The biaxial strain in the (11-20) plane that brings the minimum direct gap of YZn3As2P (P-6m2) to 0.802 eV ± 0.005 eV is sought, using LDA in SIESTA 5.4.2. The available settings are limited to 0, +0.75, +1.5 and +2.25 %. No other values can be run.

A first calculation at 0 % yields 0.862 eV.

The first run already used a setting at the end of the range, and its value came out too high. That leaves only the settings on one side of it, so the next run uses +1.5 %. It gives 0.799 eV.

The result lies within the tolerance, and no further runs are needed.

By interpolation, the setting for exactly 0.802 eV is about +1.429 %.